### The formation energy of crystals that contain aluminium: a screening study

Among 12 crystals that contain aluminium, a crystal with a formation energy of -2.6863 eV/atom, within 0.1000 eV/atom, is sought. Each candidate is calculated in turn with PBE using Quantum ESPRESSO. For each candidate, the volume per atom from previous calculations is given in the table below.

```
candidate,volume per atom (Å³)
Sc4AlInN6 (Cm),11.3
ScAlO3 (Cc),14.8
NbAlCo2 (P4/mmm),12.8
AlCuAg4 (Pm),16.4
AlInS3 (R32),20.1
AlCd (R-3m),19.8
Ta2AlCu (Pmmm),15.9
Al5Ni3Cu2 (P4/mmm),12.6
ScAl2N3 (P3m1),11.9
Al3GaO6 (R-3),9.1
Al8Co4Ni2PtRh (I4/mmm),12.4
LaSc2AlO6 (P3m1),12.0
```

Earlier results for crystals that contain aluminium show that a larger volume per atom mostly comes with a higher formation energy. This trend guides the choice of candidates. The search starts with ScAl2N3, which gives -1.3845 eV/atom. With the result too high, the search turns to a smaller volume per atom. Al3GaO6, with 9.1 Å³, gives -2.6707 eV/atom. This lies inside the tolerance, which identifies this crystal as the one sought.